### Screening crystals of space group P3m1 that contain selenium by their minimum direct gap

The task is to find, among 10 crystals of space group P3m1 that contain selenium, a crystal whose minimum direct gap is 0.300 eV, allowing a deviation of 0.060 eV. We calculate the candidates one after another with LDA in CP2K.

The table below lists the formation energy of each candidate, as known from earlier calculations.

```
candidate	formation energy (eV/atom)
In8Se7S	-0.5100
Al8Se7S	-0.7454
Zn2Cd4Se3S3	-0.6268
MgZn3Se4	-0.7894
Zn3Se2S	-0.7607
Ga8Se7S	-0.5880
Mg6Te5Se	-0.8658
ZnPbSe2	-0.4152
Ga8Te3Se3S2	-0.4800
Cd6Te5Se	-0.3881
```

Earlier results for crystals of space group P3m1 that contain selenium show that those with a higher formation energy mostly have a smaller minimum direct gap. We use this trend to guide our choice. For the first run we choose ZnPbSe2, and obtain 1.157 eV. We are above the target, so we look for a higher formation energy. The choice falls on Cd6Te5Se, with -0.3881 eV/atom, which gives 0.336 eV. This crystal meets the target within the tolerance, which concludes the search.